Target band gap within a set of crystals of space group P2_1/m that contain oxygen

Which of 10 crystals of space group P2_1/m that contain oxygen has a band gap of 1.79 eV, within 0.10 eV? We calculate the band gap for one candidate at a time, with LDA in GPAW. Relaxation of the structures was done earlier, with PBEsol. Known mean atomic masses of the candidates:

| candidate | mean atomic mass (u) |
|---|---|
| ZrHfO4 | 55.62 |
| BaPbS2O6 | 50.46 |
| KIO3 | 42.80 |
| KClO3 | 24.51 |
| K2BiPCO7 | 36.85 |
| MgSnO2 | 43.75 |
| BaTeO3 | 62.59 |
| KBrO3 | 33.40 |
| RbSO2F | 33.70 |
| TaVO5 | 44.56 |

In earlier results for crystals of space group P2_1/m that contain oxygen, the band gap is mostly smaller where the mean atomic mass is higher. This is used to pick candidates.

TaVO5 comes first and gives 1.40 eV.

The value falls short, so we choose a lower mean atomic mass. KIO3, with 42.80 u, gives 2.92 eV.

Since the value is too high, we pick MgSnO2, whose mean atomic mass is higher at 43.75 u. The result is 1.74 eV.

This crystal is therefore the one looked for. Search complete after three runs.